The question here: at what thickness of a film with (100) faces does the surface energy of LaTeF (P4/nmm) reach 0.846 J/m², within 0.010 J/m²? We answer it with SevenNet-0+D3(BJ) calculations in SevenNet 0.13.0. Keep in mind that the runs are limited to 4.3, 6.4, 8.5 and 10.6 Å.

The first run, at 8.5 Å, gives 0.805 J/m². This lies below the target. To see which way the value moves, we run at 6.4 Å as well and get 0.804 J/m². The last step went the wrong way, and a run at 10.6 Å, on the other side, gives 0.852 J/m². That meets the target, so we stop after three runs.